## Which of the crystals with the zinc-blende structure that contain germanium reaches a chosen maximum zone-centre phonon frequency without LO shift

Which of 8 crystals with the zinc-blende structure that contain germanium has a maximum zone-centre phonon frequency without LO shift of 400.1 cm⁻¹, within 2.0 cm⁻¹? We calculate the maximum zone-centre phonon frequency without LO shift with PBE in GPAW, one candidate at a time.

The starting point is the volume per atom of each candidate, which earlier calculations supply as follows.

```
candidate  volume per atom (Å³)
GaGe                      24.61
GeSn                      29.87
TaGe                      25.13
PtGe                      22.28
HfGe                      28.54
GePb                      33.16
SiGe                      22.10
TiGe                      24.94
```

The choice of the next candidate follows a trend seen in earlier results for crystals with the zinc-blende structure that contain germanium: a larger volume per atom mostly comes with a lower maximum zone-centre phonon frequency without LO shift.

For HfGe, our first candidate, the calculation yields 197.6 cm⁻¹.

The value lies below the target. We therefore choose SiGe, with a smaller volume per atom of 22.10 Å³, and obtain 401.0 cm⁻¹.

This is the crystal the search looks for, and the search ends after two runs.